Screening crystals of 5 elements by effective electron mass

Goal: an effective electron mass of 0.239 mₑ, to within 0.040 mₑ. The candidates are 10 crystals of 5 elements. RPBE calculations in SIESTA are run for one at a time. Structure relaxation was done separately, with PBEsol.

Each candidate has a known band gap. These values come from earlier calculations and are listed below.

| candidate | structure | band gap (eV) |
|---|---|---|
| Mg6ScAl2GaO12 | Pm | 3.34 |
| MgCdGeSnO6 | R3 | 1.68 |
| Y2ScAlIn4N8 | P3m1 | 1.05 |
| MgZn3Si2Sn2O12 | R3 | 2.81 |
| MgZnGeSnO6 | R3 | 2.56 |
| KNaBi8I2O12 | Immm | 2.02 |
| NaLiTaNbO6 | R3 | 3.15 |
| Li4ZrTiSi2O10 | P4mm | 3.31 |
| MgZnSiSnO6 | R3 | 3.05 |
| Mg3ZnSi2Sn2O12 | R3 | 3.28 |

The choice is guided by earlier results. In crystals of 5 elements, a larger band gap mostly comes with a larger effective electron mass.

The first candidate is Mg3ZnSi2Sn2O12. Its effective electron mass comes out at 0.339 mₑ. That is too high. So a crystal with a smaller band gap comes next: NaLiTaNbO6, whose band gap is 3.15 eV. It gives 1.217 mₑ. This goes against the rule of thumb. NaLiTaNbO6 moved the result away from the target. Other factors matter besides band gap. The search continues. Since the value is too high, KNaBi8I2O12 is tried next for its smaller band gap of 2.02 eV. It gives 0.314 mₑ. Next comes a linear estimate: a band gap of about 1.93 eV. That points to MgCdGeSnO6, whose band gap is 1.68 eV. It gives 0.240 mₑ. Close enough. This is the crystal with a result near 0.239 mₑ, and no more candidates are needed.